LaPd2Sb2 (P4/nmm): reaching a set volume per atom by adjusting biaxial strain in the (100) plane

This part concerns LaPd2Sb2 (P4/nmm). Using MACE-MPA-0 calculations in MACE 0.3.16, I search for the biaxial strain in the (100) plane at which its volume per atom is 23.19 Å³, give or take 0.02 Å³. My runs are restricted to -1, -0.5, 0, +0.5 and +1 %.

My first calculation was at 0 %. The result is 23.27 Å³. The value so far was too high. Since stretching a crystal usually gives it more volume, I moved to -0.5 %, on the side this points to, and obtained 23.18 Å³. This is within the tolerance, so I stopped the search after two runs.